Using VASP with r2SCAN, we search for the pressure that gives ScAlGa2N4 (Pm) a density of 4.66 g/cm³, accepting any result within 0.01 g/cm³ of this value. Within the present set of calculations, the setting can take only the values 0, 2, 4 and 6 GPa, and values in between are not accessible.

At 6 GPa, the starting point of the search, the result is 4.81 g/cm³. As the current result is too high and pressure raises the density, the search continues on the side this indicates, with 4 GPa. That run gives 4.76 g/cm³. A linear estimate based on the two latest runs puts the target near 0.0 GPa. Running at 0 GPa, the nearest available setting, we obtain 4.66 g/cm³. The result therefore agrees with the target of 4.66 g/cm³ within the tolerance, and no further runs are needed.